Which of the hafnium-doped crystals has the wanted change in volume per atom

Question: which of 8 hafnium-doped crystals has a change in volume per atom of -0.50 %, within 0.05 %? We calculate the change in volume per atom one candidate at a time, using SG4 in VASP. For each candidate, the distance to the site's neighbours is known from earlier calculations. The table lists these values.

| candidate | crystal structure | defect | mean distance to neighbours (Å) |
|---|---|---|---|
| Sc2C | CdI2 type | Hf-doped, cell of 27 atoms | 2.20 |
| ZrGeO4 | I4_1/a | Hf-doped, cell of 24 atoms | 2.18 |
| TaCo3 | Cu3Au type | Hf-doped, cell of 32 atoms | 2.57 |
| ZrNi2Si2 | I4/mmm | Hf-doped, cell of 25 atoms | 2.96 |
| TiCo2 | cubic Laves | Hf-doped, cell of 24 atoms | 2.79 |
| Nb3Si | Pm-3n | Hf-doped, cell of 32 atoms | 2.97 |
| Zr5Ga2C3 | R-3m | Hf-doped, cell of 30 atoms | 2.35 |
| Cu2ZnSnSe4 | I-42m | Hf-doped, cell of 40 atoms | 2.53 |

Earlier results for hafnium-doped crystals show a trend. Those with a larger distance to the site's neighbours mostly have a larger change in volume per atom. We use this to guide the choice.

We start with Hf-doped TaCo3. The result is 0.53 %. Since the value is too high, we look for a smaller distance to the site's neighbours. Hf-doped ZrGeO4 has 2.18 Å. It gives -0.48 %. This crystal meets the target of -0.50 % within the tolerance. We stop here, after two runs.